This search concerns La2LuAlO6 (C2/m). We want its uniaxial stress to come to 4.2 GPa, within 0.4 GPa, by choosing the strain along [001] under uniaxial stress. Each setting is calculated with r2SCAN in VASP. Settings in between cannot be run. The allowed settings are -1.6, -0.8, +0.8 and +1.6 %.

The first run is at −1.6 %. It gives −4.3 GPa. The last result was too low. The next step follows from the fact that more stretching needs more tensile stress. We therefore try +0.8 %. The run gives 2.1 GPa.

By a straight line through the last two points, the target lies at about +1.59 %. We run at +1.6 %, the nearest setting. This gives 4.3 GPa. This result matches 4.2 GPa within the tolerance. So the search is complete.